Out of 11 crystals of space group Pm, we look for one with a band gap of 1.004 eV, within 0.100 eV, and compute the band gap one candidate at a time with PBE+D2 in Quantum ESPRESSO 7.5. We don't relax the structures in these runs. That step uses PBE, a different method, and happens first.

We start with what we have, the mean atomic mass of every candidate:

| candidate | mean atomic mass (u) |
|---|---|
| In4Sb2AsP | 101.09 |
| Si3Ge3N8 | 29.59 |
| AlGa5P6 | 46.79 |
| SiGe | 50.36 |
| AlCoCu | 49.82 |
| Si2Ge3SnN8 | 36.06 |
| Co3Ni3Pd2 | 70.71 |
| Si5GeN8 | 23.22 |
| AlGa2In3P6 | 58.06 |
| SiGe3Sn2N8 | 42.53 |
| Ge3Sn3N8 | 49.01 |

Among crystals of space group Pm, a higher mean atomic mass mostly goes with a smaller band gap, judging by earlier results. That guides our choice here. Our first calculation, for SiGe3Sn2N8, gives a band gap of 1.262 eV. The result is above the target, so we go for a higher mean atomic mass. With AlGa5P6, at 46.79 u, we get 1.598 eV. That goes against the rule of thumb: AlGa5P6 takes us away from the target. Clearly mean atomic mass isn't the whole story, so we continue. Since we're above the target, we try AlGa2In3P6, with its higher mean atomic mass of 58.06 u. It gives 0.957 eV. This crystal meets 1.004 eV, and we need to look no further.